**Locating the share of P replaced by Sb at which Ga2BP3 (Cc) attains a target mean nearest-neighbour distance**

Objective: the share of P replaced by Sb at which Ga2BP3 (Cc) has a mean nearest-neighbour distance of 2.1480 Å, to within 0.0100 Å. Method: LDA as implemented in the unnamed plane-wave code. Calculations are available only at the following settings: 0, 33.3, 50, 83.3 and 100 %.

The search starts at 83.3 %, giving 2.2804 Å.

The result is above the target. A single run does not indicate the direction, so 33.3 % is tested next, giving 2.1487 Å.

As this is within tolerance of the target value, no further runs are needed.